**Effective electron mass across crystals that contain scandium**

The question is which of 10 crystals that contain scandium has an effective electron mass of 0.55 mₑ, within 0.02 mₑ. I calculated the effective electron mass for one candidate at a time, with PBE in CP2K 2026.2. Each candidate's minimum direct gap is known from earlier calculations, as follows:

| candidate | minimum direct gap (eV) |
|---|---|
| La2ScAlO6 (P4/mmm) | 2.826 |
| Sc3InN4 (P-6m2) | 1.193 |
| Sc2AlInN4 (I4/mmm) | 0.929 |
| ScCuSi2O6 (C2/c) | 2.891 |
| Sc2GaN3 (Cm) | 1.839 |
| Sc5GaN6 (Cm) | 1.558 |
| Y3Sc2In3N8 (Pm) | 1.380 |
| ScTaGe2O6 (Fm-3m) | 1.620 |
| Y2ScAlN4 (R-3m) | 1.300 |
| ScAl3O6 (Pm) | 3.222 |

Among crystals that contain scandium, a larger minimum direct gap mostly goes with a larger effective electron mass. That is what earlier results show. It guided my choice here. ScTaGe2O6 came first. Its effective electron mass is 0.29 mₑ. That is too low. So the next candidate has a larger minimum direct gap: La2ScAlO6, at 2.826 eV. It gives 0.46 mₑ. Too low, so I picked ScAl3O6, whose minimum direct gap is larger at 3.222 eV. Its result is 0.55 mₑ. This is the one. The search among the crystals stops here.